# Tuning the lattice parameter a of Mg2Si (antifluorite) by share of Mg replaced by Zn

For Mg2Si (antifluorite), the share of Mg replaced by Zn is adjusted until the lattice parameter a comes to 6.339 Å, within 0.020 Å. The lattice parameter a is calculated with HISS in the unnamed plane-wave code. Runs are available only at 0, 25, 50, 87.5 and 100 %.

Starting at 87.5 %, the calculation gives 5.929 Å. This lies below the target. A single run cannot show the trend, so the next run is at 50 %. The result is 6.075 Å. The result is closer but not yet there. A run further on, at 0 %, gives 6.331 Å. This is within the tolerance of the target, so the search stops.

All runs are listed below in the order they were made.

```
share replaced (%)  a (Å)
87.5                5.929
50                  6.075
0                   6.331
```